### Matching a target effective hole mass within crystals of three elements

Which of 11 crystals of three elements has an effective hole mass of 1.724 mₑ, within 0.060 mₑ? The effective hole mass is calculated with PW91 in VASP 6.6.1, one candidate at a time. Before these calculations, the structures had been relaxed with a different method, PBE. Earlier calculations have already determined the band gap of each candidate. These values are listed here.

| candidate | structure | band gap (eV) |
|---|---|---|
| Cd2P2O7 | C2/m | 2.906 |
| ZrSiO4 | Cmmm | 1.414 |
| Ag3SbS3 | R3c | 0.949 |
| YTaO4 | P2_1 | 3.138 |
| La3ScO6 | R3 | 4.019 |
| ZrSn3S8 | R-3m | 0.653 |
| TiSn3S8 | R-3m | 0.543 |
| Al3InO6 | Cm | 3.093 |
| Si4SnC5 | R3m | 1.077 |
| MgNiO2 | Fd-3m | 1.024 |
| HfSnO4 | P2_1/c | 2.418 |

The choice is guided by a trend seen in earlier results for crystals of three elements: where the band gap is larger, the effective hole mass is mostly larger.

First, Si4SnC5 is calculated, with an effective hole mass of 0.611 mₑ. This is too low, so a crystal with a larger band gap is taken next: Al3InO6, with 3.093 eV. It gives 2.916 mₑ. A linear estimate places the target near a band gap of 2.050 eV. The next candidate is HfSnO4 (2.418 eV), the closest of those remaining, with a result of 1.764 mₑ. Its result lies within the tolerance, so this is the crystal that was looked for.